A search was made for the biaxial strain in the (0001) plane that brought the band gap of GaAlN2 (P3m1) to 2.29 eV, within 0.02 eV, using calculations with PBE in VASP. Only the settings 0, +1.2, +2.4 and +3.6 % were accessible to the calculations.

A first calculation was carried out at +3.6 % and gave 1.97 eV. Since the first run already lay at an end of the range and fell below the target, the remaining choices lay on a single side. The search moved to +2.4 %, where the result was 2.19 eV. Continuing in the same direction, the next calculation was carried out at +1.2 % and gave 2.30 eV. As this was within the tolerance, the search stopped at that point. Interpolated between the runs, a value of exactly 2.29 eV corresponded to about +1.31 %.